On the biaxial strain in the (100) plane required for a given in-plane stress of MgZn3O4 (I-42m)

The question considered here is which biaxial strain in the (100) plane gives MgZn3O4 (I-42m) an in-plane stress of −2.369 GPa, to within 0.400 GPa. It is answered with r2SCAN calculations carried out in the unnamed plane-wave code. The set of settings at which calculations were possible is limited to -3, -1.5, +1.5 and +3 %.

Calculated at −3 %, the value is −3.566 GPa. At this stage the result is too low. It is known that more stretching needs more tensile stress, and the search therefore moves to −1.5 %. This setting gives −1.654 GPa. No setting satisfies the requirement. The target, −2.369 GPa, falls between the results obtained with the neighbouring settings −3 % and −1.5 %, and neither is within the tolerance. Setting −1.5 % comes nearest, with −1.654 GPa. Interpolating linearly between the two gives approximately −2.1 %.